**Screening of cadmium-doped crystals for a given substitution energy**

Among 16 cadmium-doped crystals, a crystal with a substitution energy of 6.86 eV, within 0.20 eV, is sought. Candidates are calculated one after another with SevenNet-l3i5, using SevenNet 0.13.0.

The change in volume per atom of each candidate is known from earlier calculations and is listed below.

| candidate | crystal structure | defect | change in volume (%) |
|---|---|---|---|
| Al2GaInO6 | R3 | Cd-doped, cell of 40 atoms | 1.96 |
| GaInTe2 | I4/mcm | Cd-doped, cell of 32 atoms | −0.40 |
| GaTe | NiAs type | Cd-doped, cell of 36 atoms | 0.39 |
| MnCu2SnS4 | I-42m | Cd-doped, cell of 32 atoms | 2.67 |
| MgZnGe2O6 | R3 | Cd-doped, cell of 40 atoms | 2.42 |
| Al4Bi2O9 | Pbam | Cd-doped, cell of 30 atoms | 6.68 |
| Al3InAs4 | I4/mmm | Cd-doped, cell of 32 atoms | 4.90 |
| Hf2Al3Cu | R-3m | Cd-doped, cell of 24 atoms | 1.25 |
| AlCu | C2/m | Cd-doped, cell of 30 atoms | 1.46 |
| TaBiSN2 | P-6m2 | Cd-doped, cell of 30 atoms | −0.77 |
| InAlN2 | P3m1 | Cd-doped, cell of 32 atoms | 2.71 |
| Li | R-3m | Cd-doped, cell of 48 atoms | −0.89 |
| AuSn | NiAs type | Cd-doped, cell of 32 atoms | 0.74 |
| CaAgP | P-62m | Cd-doped, cell of 27 atoms | 1.01 |
| ZnAg2SiO4 | Pc | Cd-doped, cell of 32 atoms | 2.06 |
| Mg3H3N | Pm-3m | Cd-doped, cell of 28 atoms | 2.27 |

Earlier results for cadmium-doped crystals show that those with a larger change in volume per atom mostly have a higher substitution energy. This guides the choice of candidates.

Beginning with Cd-doped ZnAg2SiO4, the calculation yields a substitution energy of 0.87 eV.

The result lies below the target. Moving to a larger change in volume per atom, the next candidate is Cd-doped Al3InAs4 (4.90 %), which gives 0.00 eV.

Against the expected tendency, Cd-doped Al3InAs4 takes the result further from the target. The change in volume per atom evidently does not determine the outcome alone, and the search goes on. Because the result lies below the target, the choice falls on a crystal with a larger change in volume per atom, namely Cd-doped Al4Bi2O9 (6.68 %). The calculated value is 7.00 eV.

The result matches the target of 6.86 eV within the tolerance, so this crystal is the one sought, found after three runs.